Search for a target Young's modulus among crystals with the spinel structure

We search 13 crystals with the spinel structure for a Young's modulus of 94.2 GPa, allowing a tolerance of 6.0 GPa. Each candidate is treated individually with UPET 0.3.1 at the PET-OMat-S level. The following table gives the mean nearest-neighbour distance of the candidates, taken from previous calculations.

\begin{tabular}{lr}
\hline
candidate & mean nearest-neighbour distance (Å) \\
\hline
Cr2NiSe4 & 2.38 \\
Ga2CdS4 & 2.50 \\
HfFe2O4 & 2.03 \\
Y2CdSe4 & 2.75 \\
SiSn2O4 & 1.92 \\
Sc2FeSe4 & 2.53 \\
In2FeS4 & 2.43 \\
Ni2AgTe4 & 2.63 \\
Mn2SiO4 & 1.83 \\
AlCd2O4 & 1.96 \\
ZrFe2O4 & 2.05 \\
ZnAl2O4 & 1.94 \\
CdAl2O4 & 1.99 \\
\hline
\end{tabular}

As earlier results for crystals with the spinel structure show, candidates whose mean nearest-neighbour distance is larger usually have a Young's modulus that is lower. The search is steered by this trend. The first candidate is Ga2CdS4, with a calculated Young's modulus of 68.8 GPa. The result being too low, the search proceeds to Cr2NiSe4, whose mean nearest-neighbour distance of 2.38 Å is smaller. It returns 50.0 GPa. Contrary to the rule of thumb, Cr2NiSe4 moved the result away from the target. Evidently the mean nearest-neighbour distance does not account for everything, and the search goes on. With the result too low, HfFe2O4 is selected for its smaller mean nearest-neighbour distance (2.03 Å). Its calculated value is 98.0 GPa. With this result, the desired crystal has been found after three runs in total.